At which strain along [001] under uniaxial stress does Si5GeSn2 (Cm) reach a volume per atom of 23.695 Å³, within 0.010 Å³? This is determined by calculations with PBEsol in VASP. The permitted settings are 0, +0.8, +1.6 and +2.4 %. No other values can be requested.

The first run, at 0 %, gives 23.536 Å³. The current value is too low. Since stretching a crystal usually gives it more volume, the next setting is +0.8 %, which gives 23.614 Å³. A linear estimate based on the last two runs gives +1.63 %. The closest available setting is +1.6 %. It yields 23.694 Å³. This is within the tolerance, and the search ends.